### Finding a crystal with a set net spin moment per atom among crystals of space group R-3m that contain boron

Which of 10 crystals of space group R-3m that contain boron had a net spin moment per atom of 0.4 μB, within 0.1 μB? We calculated one candidate after another with PBE+U in VASP 6.6.1. Each candidate's volume per atom, taken from earlier calculations, is given in the table.

```
candidate     volume per atom (Å³)
Gd4Fe3B6                     14.09
GdCo12B6                      9.93
Eu2Fe17B3                    12.77
Eu4Rh3Ir7B4                  15.75
EuFe6Co6B6                   10.29
Gd5Fe2B6                     15.51
EuMn6Fe6B6                   10.79
Eu4Fe3B6                     14.66
EuIr12B6                     13.24
Gd2Fe15Pt2B3                 12.79
```

Among crystals of space group R-3m that contain boron, earlier results had shown that the net spin moment per atom was mostly larger where the volume per atom was larger. We used this to pick candidates. The search began with Eu2Fe17B3, at 1.0 μB. The value exceeded the target, so we moved to a smaller volume per atom and took EuMn6Fe6B6 (10.79 Å³), which gave 0.7 μB. Since the result was too high, we chose GdCo12B6, with a smaller volume per atom of 9.93 Å³. It gave 0.0 μB. Following a straight line through the last two points to a volume per atom of about 10.42 Å³, we chose EuFe6Co6B6 (10.29 Å³). The result was 0.4 μB. The target of 0.4 μB was met by EuFe6Co6B6, which gave 0.4 μB.